This section finds the pressure giving GaIn2BN4 (Cm) a density of 6.18 g/cm³, within 0.01 g/cm³, using PBE calculations in SIESTA. The data set contains runs at 0, 2, 4 and 6 GPa and at no other settings.

The first run, at 0 GPa, gives 6.09 g/cm³. Value so far: too low. Physically, pressure raises the density. The search therefore moves to 2 GPa, with the result 6.18 g/cm³. This value meets the target within the tolerance, and the search is finished after two runs.